At what biaxial strain in the (001) plane does the strain normal to the plane of MgCuSb (half-Heusler) come to 0.6 %, within 0.1 %? To find out, we ran PET-MAD-S 1.6 calculations in UPET 0.3.1 at several settings. The settings open to us are -1.5, -0.75, +0.75 and +1.5 %, and no runs are possible in between.

The first run, at -1.5 %, gives 1.3 %.

Our current value is too high. Physics points the way here: a crystal that is stretched in a plane usually gets thinner across it. Following that, we moved to +0.75 % and obtained -0.6 %.

From a straight line through the previous two points, the target should lie at roughly -0.67 %. Running at the nearest setting, -0.75 %, gives 0.6 %.

The result is within the tolerance, which completes the search after three runs.